The question is which biaxial strain in the (0001) plane gives HfNb4C3 (P6_3/mmc) a mean nearest-neighbour distance of 2.298 Å, within a tolerance of 0.003 Å. Each step is a calculation with PET-OMAD-S, carried out in UPET 0.3.1. Runs are available at -3, -1.5, 0, +1.5 and +3 % and at no other settings.

Starting at 0 %, the calculation returns 2.306 Å. So far the result is too high. Physics offers a guide here: stretching a crystal usually moves its atoms apart. Following that hint, the next run uses -3 % and yields 2.277 Å. A straight line through the last two runs reaches the target at about -0.8 %. The nearest available setting is -1.5 %, which gives 2.293 Å. Settings -1.5 % and 0 % sit next to each other in the available range, and the target of 2.298 Å falls between their results. Neither is close enough to count, however. The best that can be offered is -1.5 %, which gives 2.293 Å, together with a linear estimate of about -0.9 % for where the target would be reached.

The table below lists every run described above, in the order in which it was carried out.

```
strain (%)  mean nearest-neighbour distance (Å)
0                                         2.306
-3                                        2.277
-1.5                                      2.293
```